The aim was to find, among 13 crystals that contain arsenic, one whose minimum direct gap is 3.010 eV to within 0.080 eV. I used revPBE+D3(BJ) in CP2K and calculated one candidate at a time.

The known mean atomic mass of the candidates is as follows.

\begin{tabular}{lr}
\hline
candidate & mean atomic mass (u) \\
\hline
Ga2AsP (P-4m2) & 61 \\
Mg2As2O7 (C2/m) & 28 \\
Al2AsP (R3m) & 40 \\
AlIn2As3 (P3m1) & 80 \\
AlInAsP (P3m1) & 62 \\
As2Se3 (C2/m) & 77 \\
Ga4InAs5 (I-4m2) & 77 \\
SnPbAs2 (R3m) & 119 \\
B3SbAs2 (Imm2) & 51 \\
AlAs (zinc blende) & 51 \\
Al6GaSb2As5 (R3m) & 61 \\
Al2GaAs2P (Imm2) & 51 \\
GaAl3As4 (P-43m) & 56 \\
\hline
\end{tabular}

I relied on a trend seen in earlier results for crystals that contain arsenic: where the mean atomic mass is higher, the minimum direct gap mostly falls. A first run for Al2AsP gives 2.308 eV. Too low, so I looked for a lower mean atomic mass and took Mg2As2O7 (28 u). The result is 3.061 eV. I therefore take this crystal as the answer to the search, after two runs in total.